**Biaxial strain in the (0001) plane needed to reach a target minimum direct gap in LuYSe2F2 (R-3m)**

At which biaxial strain in the (0001) plane does the minimum direct gap of LuYSe2F2 (R-3m) reach 2.51 eV, within 0.02 eV? This is answered here by calculations with PBE in the unnamed code. Keep in mind that runs exist only for -1.6, -0.8, 0, +0.8 and +1.6 %, so the answer must be one of these settings.

Run one is made at 0 %. It gives 2.71 eV.

This is too high, and with only one run it is not yet clear which way to go. A second run is therefore made at +0.8 %, giving 2.80 eV.

Drawing a straight line through the last two points gives about -1.78 % for the target. The nearest setting we can use is -1.6 %. It gives 2.50 eV.

This meets the target within the tolerance, and the search stops after three runs.